This memo sets out a search among 13 crystals that contain nitrogen for a band gap of 0.659 eV within 0.100 eV, calculating one candidate at a time with SCAN in GPAW. Structural relaxation was carried out separately, with r2SCAN, prior to these calculations. Known values of mean atomic mass for the candidates are as follows.

```
candidate	structure	mean atomic mass (u)
Y2In3N5	Immm	59
GaN	wurtzite	42
HfNb5N6	R32	61
YSc5N6	P4/mmm	33
Al3AsPN	P3m1	33
ScAl6Ga4InN12	P1	32
GaInN2	P3m1	53
NbN	wurtzite	53
HfWN2	P-6m2	98
Mg2CrMoN4	P-6m2	32
ScGa2BN4	P3m1	31
AlGa2BN4	Pm	29
YSc3Al2N6	Cm	30
```

In crystals that contain nitrogen, earlier calculations show the band gap tending to be smaller when the mean atomic mass is higher. Candidates are chosen with this in mind.

First candidate: YSc3Al2N6, giving a band gap of 2.729 eV. The value exceeds the target. We therefore moved to HfNb5N6, whose mean atomic mass is higher at 61 u, and obtained 0.000 eV. This is below the target, so a crystal with a lower mean atomic mass was chosen next: GaInN2, whose mean atomic mass is 53 u. It gives 0.603 eV. The result lies within tolerance of the target of 0.659 eV, so the search closes with this crystal.